A band gap of 3.324 eV, within 0.100 eV, is sought among 11 crystals that contain lead. Candidates are calculated one after another with r2SCAN+rVV10 in the unnamed plane-wave code.

Earlier calculations give the formation energy of each candidate. The table below lists them.

```
candidate,structure,formation energy (eV/atom)
PbSe2,I4/mcm,-0.420
ZrTiPb2O6,Fm-3m,-2.656
Pb2TeS,Pmmm,-0.575
ScPbPI2,P-6m2,-0.726
Li2Nb2PbO7,I4/mmm,-2.565
CaTi2PbO6,P4/mmm,-3.019
ThNiPb,P-62m,-0.402
LaNbAlPbO6,P4_2/mmc,-2.856
Pb2SeS,P4/nmm,-0.697
CaZr2PbO6,Cmmm,-3.149
HgSnPb4S6,P-3m1,-0.590
```

In crystals that contain lead, the formation energy and the band gap mostly move in opposite directions, as earlier results show. Those with a higher formation energy thus tend to have a smaller band gap. This guided the search.

The first candidate is ThNiPb. Its band gap is 0.000 eV. This lies below the target. A lower formation energy is needed. CaZr2PbO6 has −3.149 eV/atom and gives 3.352 eV. The value for CaZr2PbO6 is 3.352 eV, which meets the target of 3.324 eV. Two runs were needed.